The goal is a lattice parameter a of 11.6265 Å for Si5Ge (Pmma), with a tolerance of 0.0090 Å, and the setting we vary is the pressure. Each run is a SevenNet-0 calculation in SevenNet. We can only run the calculation at a fixed set of settings, namely 0, 1.5, 3 and 4.5 GPa.

The first run, at 0 GPa, gives 11.6850 Å. The current value is too high. It is known that pressure usually shortens the lattice parameters. Following that, the next setting is 3 GPa, with a result of 11.5688 Å. Using a straight line through the two latest runs, we'd expect the target at about 1.5 GPa. We run the nearest setting, 1.5 GPa, and get 11.6223 Å. That meets the target of 11.6265 Å within the tolerance. The search took three runs in total.